The task is to find the strain along [010] under uniaxial stress at which NiRuSi2 (P2_1) has a volume per atom of 11.947 Å³, within 0.007 Å³. The calculations are carried out with r2SCAN in VASP 6.6.1. The set of available settings is limited to -2, -1, 0, +1 and +2 %.

A first run at 0 % yields 12.016 Å³.
The value so far is too high. Since stretching a crystal usually gives it more volume, the next setting should be −2 %, which gives 11.946 Å³.
The target of 11.947 Å³ is met within the tolerance, and the search ends here.